Target volume per atom for Sn2AsBr (Amm2): search over pressure

Calculations with rVV10 in Quantum ESPRESSO are used to determine the pressure at which the volume per atom of Sn2AsBr (Amm2) equals 27.908 Å³, within 0.080 Å³. Runs can be performed at 0, 0.5, 1, 1.5 and 2 GPa, and at no other setting.

At 1 GPa, the first run yields 28.303 Å³. It is known that pressure lowers the volume per atom. As the value was too high, the search moved to 1.5 GPa, and the result was 27.914 Å³. This meets the target within the tolerance. In total, two runs were needed.